Using TPSS in VASP, we look for a crystal with an effective hole mass of 0.507 mₑ, within 0.100 mₑ, among 14 crystals that contain aluminium. The candidates are calculated one by one.

For each candidate, the minimum direct gap is known from earlier calculations, as shown in the table.

```
candidate,structure,minimum direct gap (eV)
Sc2AlGaN4,R3m,1.5
ZrAl2PbO6,R32,2.8
Al4As3P,Pm,1.8
Al3As2P,P3m1,2.4
MgAl2O4,spinel,5.4
AlGa2SbAs2,I-4m2,0.4
ScAlO3,R3m,3.2
Mg2AlAgSe4,I-42m,2.0
Al2SbAs,R3m,0.6
GaAlP2,R3m,2.0
AlGa5N6,R3,2.1
AlInP2,R3m,1.6
LaLuAl2O6,P4/mmm,3.7
ScAl3O6,Cm,4.5
```

We pick candidates with one trend in mind. In earlier results for crystals that contain aluminium, a larger minimum direct gap mostly came with a larger effective hole mass. Starting with Al4As3P, we get an effective hole mass of 0.334 mₑ. Too low. Next is GaAlP2, whose minimum direct gap is larger, at 2.0 eV. Its result is 0.272 mₑ. The result for GaAlP2 moved away from the target, against the rule of thumb. So the minimum direct gap is not all that counts. We continue the search. Since we are below the target, we move to a larger minimum direct gap and try AlGa5N6, with a minimum direct gap of 2.1 eV. This gives 0.444 mₑ. That meets the target of 0.507 mₑ within the tolerance, so this is the crystal we wanted.